Calculations with r2SCAN, performed in the unnamed code, are used to find the pressure at which LiAuO (Fddd) has a volume per atom of 11.54 Å³, allowing a deviation of 0.10 Å³. Calculations are available only at the settings 0, 5, 10, 15 and 20 GPa.

A first calculation at 0 GPa gives a value of 12.87 Å³. It is established that pressure lowers the volume per atom. Since the value so far is too high, the search moved to 5 GPa, where the calculation gave 12.15 Å³. A straight line fitted to the previous two runs crosses the target at about 9.2 GPa. The next calculation uses the closest available setting, 10 GPa, and yields 11.59 Å³. That result is within the tolerance, and the search is complete after three runs.

The following table summarizes every run in the order in which it was performed.

| pressure (GPa) | volume per atom (Å³) |
|---|---|
| 0 | 12.87 |
| 5 | 12.15 |
| 10 | 11.59 |